At what share of N replaced by P does the mean nearest-neighbour distance of AlBN2 (P-4m2) come to 1.6957 Å, within 0.0200 Å? Calculations with PET-OMat-S in UPET 0.3.1 provide the answer. I could run the calculations only at the following settings: 0, 25, 50, 75 and 100 %.

A first run at 100 % resulted in 2.1258 Å. At the extreme setting used first, the result came out too high. This left settings on one side only, and the following run, at 75 %, gave 1.8768 Å. From a straight line through the previous two runs, I estimated about 57 %. The nearest setting available was 50 %, where the value came out as 1.8188 Å. Going further in the same direction, to 25 %, gave 1.7509 Å. According to a linear estimate, the target lies at about 5 %. The run at 0 %, as close to this as the settings allow, gave 1.7032 Å. The result meets the target of 1.6957 Å within the tolerance, which ended the search after five runs.